At which biaxial strain in the (001) plane does the in-plane stress of Si2GeN4 (P2_1/m) reach 11.33 GPa, within 1.00 GPa? This is determined by calculations with PBEsol in VASP 6.6.1. No settings other than -3, -1.5, +1.5 and +3 % were considered in the calculations.

A first run is made at -3 %. It gives -13.57 GPa.

The next run used +1.5 %, which gave 6.01 GPa. This setting was chosen on the side indicated by physics, since more stretching needs more tensile stress and the preceding value was too low.

The target is estimated at about +2.7 % by a straight line through the two latest runs. The nearest setting that can be used is +3 %, and it gives 11.51 GPa.

The deviation from the target is within the tolerance. The search was therefore closed.